The question here is at which pressure the volume per atom of GaIn3Cu4O8 (P2/m) reaches 13.316 Å³, within 0.060 Å³. I answered it with MACE-MPA-0 calculations in MACE 0.3.16. Runs are possible only at the following settings: 0, 3, 6 and 12 GPa.

The search begins at 0 GPa. Here the result is 13.621 Å³. So far the result is too high. Since pressure lowers the volume per atom, the next setting should be 6 GPa. The run with 6 GPa gives 13.003 Å³. A straight line through the last two runs reaches the target at about 3.0 GPa. The nearest available setting is 3 GPa. It gives 13.291 Å³. This result is within the tolerance of the target. The search ends here.

The following table gives each run in the order of calculation.

| pressure (GPa) | volume per atom (Å³) |
|---|---|
| 0 | 13.621 |
| 6 | 13.003 |
| 3 | 13.291 |